What biaxial strain in the (001) plane puts the mean nearest-neighbour distance of CoNiSi2 (Pmc2_1) at 2.2714 Å? Within 0.0005 Å is good enough. We try settings one by one with PET-OMat-S in UPET 0.3.1. The choices are -2.4, -1.6, -0.8 and 0 %. Those are the only settings we can run.

We start at -1.6 %. That gives 2.2729 Å.

Our value is too high. Because stretching a crystal usually moves its atoms apart, the next step is -2.4 %. It gives 2.2704 Å.

-2.4 % and -1.6 % are neighbours. The target of 2.2714 Å lies between their results. Neither result is within the tolerance, though. The closest is -2.4 %, with 2.2704 Å. A straight line between the two reaches 2.2714 Å at about -2.08 %.